Selection from crystals that contain indium by band gap

Here the question is which of 14 crystals that contain indium reaches a band gap of 2.14 eV within 0.10 eV, answered by calculating one candidate at a time with PBE in CP2K. All crystal structures were relaxed beforehand with PBEsol. Already available for all candidates is the mean atomic mass, as listed here.

| candidate | mean atomic mass (u) |
|---|---|
| LiInO (P4/mmm) | 45.92 |
| MgGaInO4 (R3m) | 38.98 |
| AlGaIn2N4 (P3m1) | 47.80 |
| InCo3SnS2 (R-3m) | 67.78 |
| Sc2AlIn3N6 (Cm) | 45.45 |
| In2AuSn2 (Fmm2) | 132.81 |
| Sc2Ga3InN6 (P31m) | 41.50 |
| Ga2In2As3P (Cm) | 78.10 |
| LaGaIn (P-6m2) | 107.82 |
| AlGa2InO6 (R3) | 37.72 |
| TaIn3 (P4/mmm) | 131.35 |
| Ga2In3AsN4 (Imm2) | 61.49 |
| Zn2Al3InO8 (R-3m) | 32.47 |
| MgIn4CdO8 (F-43m) | 51.71 |

The choice of candidates was guided by earlier results for crystals that contain indium, in which those with a higher mean atomic mass mostly show a smaller band gap.

The first candidate is Sc2Ga3InN6, with a calculated band gap of 1.97 eV. Since the value falls short, a candidate with a lower mean atomic mass comes next. That is MgGaInO4 (38.98 u), which gives 2.11 eV. Because this result lies within the tolerance, this crystal is the one sought, identified after two runs.